This search looked for a crystal among 13 crystals that contain gold whose density was 5.81 g/cm³ to within 0.20 g/cm³. Each candidate was calculated separately with PBE in VASP 6.6.1. The candidates and their known mean atomic mass were as follows.

| candidate | structure | mean atomic mass (u) |
|---|---|---|
| In8AuPd | C222 | 122.2 |
| InAuS | Cmme | 114.6 |
| LiAuCl2 | R-3m | 68.7 |
| InAuO | Cmme | 109.3 |
| GaAuTe2 | P4/mmm | 130.5 |
| Au5PdSn6 | P-3m1 | 150.3 |
| InAg2AuO2 | P2_1/m | 93.3 |
| In2CuAu | P-3m1 | 122.5 |
| BaSrAu4O8 | I-4 | 81.5 |
| Ca6MgAu | C2/m | 57.7 |
| Li3AuI4 | I4/mmm | 90.7 |
| KAu3S2 | C2/m | 115.7 |
| Co3Ag3Au2Sn4 | P2/m | 114.1 |

The choice was guided by earlier results for crystals that contain gold: in most of them, a higher mean atomic mass came with a higher density. The first candidate was Co3Ag3Au2Sn4, with a density of 10.70 g/cm³. The value was too high. The search moved to a lower mean atomic mass with Ca6MgAu (57.7 u), which gave 2.76 g/cm³. A straight line through the last two results put the target at a mean atomic mass of about 79.4 u. Of the remaining candidates, BaSrAu4O8 came nearest, with 81.5 u, and it gave 8.87 g/cm³. The last two results, joined by a straight line, suggested a mean atomic mass of about 69.6 u. The next run was therefore for LiAuCl2, at 68.7 u, and gave 5.70 g/cm³. This crystal met the tolerance, and the search ended with it. In total, four runs were made.